Tuning the change in volume per atom of TiRu (CsCl type) through the pressure

For TiRu (CsCl type), the goal is a change in volume per atom of −1.424 % within 0.100 %, and LDA calculations in Quantum ESPRESSO are used to find the pressure that achieves it. Only the settings 1.5, 3, 4.5 and 6 GPa were available for the calculations, and any answer must be drawn from them.

A first calculation at 3 GPa gives −1.170 %. Since the value is too high and one point gives no direction, we try 1.5 GPa next, which yields −0.602 %.

Since the last change took the result further from the target, we try 4.5 GPa on the other side and obtain −1.736 %. The target of −1.424 % falls between the results for 3 GPa and 4.5 GPa, and since no setting lies between these two, the search stops here without success. Of the pair, 3 GPa comes closest, at −1.170 %. A linear estimate between the two gives about 3.7 GPa.